## Tuning the mean nearest-neighbour distance of B3PN2 (Imm2) through the shear strain between [001] and [100]

It is to be determined at which shear strain between [001] and [100] a mean nearest-neighbour distance of 1.670 Å ± 0.001 Å is obtained for B3PN2 (Imm2). MACE-MPA-0 calculations are run in MACE for this. No settings other than 0, +1.5, +3 and +4.5 % are accessible for the runs.

At 0 %, a value of 1.683 Å is found in the first run. Too high a value was returned by the first run, made at an extreme setting. This left settings on a single side, of which +3 % was taken next. It gave 1.678 Å. The search is continued in the same direction, to +4.5 %. This gives 1.670 Å. With this, the target of 1.670 Å is met within the tolerance, and the search is ended.